### Searching crystals of space group R-3m that contain bromine for a target minimum direct gap

Among 10 crystals of space group R-3m that contain bromine, we look for a minimum direct gap of 2.89 eV, within 0.08 eV. One candidate at a time, r2SCAN calculations in GPAW give the minimum direct gap.

The table lists the mean atomic mass of each candidate, which is already known.

| candidate | mean atomic mass (u) |
|---|---|
| NaCuBr2 | 61.59 |
| CuBiBr4 | 98.69 |
| NaAuBr2 | 94.94 |
| In4Br7 | 92.60 |
| K2BrCl | 48.39 |
| Ca2BrN | 43.52 |
| Ga4Br7 | 76.20 |
| Ba2BrN | 92.14 |
| Mg2SbBr | 62.57 |
| NaAgBr2 | 72.67 |

For crystals of space group R-3m that contain bromine, earlier results link a higher mean atomic mass to a smaller minimum direct gap in most cases, and we pick candidates accordingly. We start with In4Br7, which gives 2.70 eV. The result is too low. Next comes Ba2BrN, whose mean atomic mass is lower at 92.14 u, and it yields 1.32 eV. Contrary to the rule of thumb, the value for Ba2BrN lies further off, so the mean atomic mass is not the whole story. We need a higher result, so we take NaAgBr2, with a lower mean atomic mass of 72.67 u. The calculation gives 2.89 eV. So this crystal is the one we look for, found after three runs.